For Sr2CaF6 (Immm), find the biaxial strain in the (001) plane that gives a minimum direct gap of 7.141 eV, within 0.010 eV. Method PBE, program FLEUR MaX-R8.1. Relaxation of the structures was done earlier, with PBEsol. Only 0, +1.2, +2.4 and +3.6 % are available as settings.

First run at 0 %: 7.187 eV. Since the first run already sat at an end of the range and came out too high, the search can only move the other way. +2.4 % gives 7.057 eV. By a linear estimate the target lies at about +0.8 %. Next run at +1.2 %, the nearest setting: 7.138 eV. That meets the target of 7.141 eV within tolerance after three runs. Search complete.